### How the pressure controls the minimum direct gap of HfSnO4 (R-3m)

The question here is at which pressure the minimum direct gap of HfSnO4 (R-3m) reaches 2.637 eV, within 0.007 eV, and we answer it with vdW-DF-cx calculations in SIESTA 5.4.2. What we have to work with is a fixed set of settings, namely 0, 2.5, 5 and 7.5 GPa.

The first run is at 2.5 GPa, and it comes out at 2.625 eV.

We're too low, and we need a second point to see the trend, so we run at 5 GPa. The result is 2.659 eV.

What we end up with is a target, 2.637 eV, caught between 2.5 GPa and 5 GPa, two adjacent settings whose results both miss it by more than the tolerance. Of the two, 2.5 GPa comes closer, giving 2.625 eV, and a linear estimate between them places the target at about 3.4 GPa.